Sought here is the share of Se replaced by S at which Se (Pm-3m) attains a density of 5.8 g/cm³, within 0.1 g/cm³, as calculated with PET-OMat-S in UPET 0.3.1. Calculations can only be run at 0, 25, 75 and 100 %.

The first run, at 25 %, gives 5.2 g/cm³.

The result falls short of the target. To find which way to move, a second run is made at 0 %, with 5.8 g/cm³.

That is close enough to 5.8 g/cm³, so the search stops after two runs.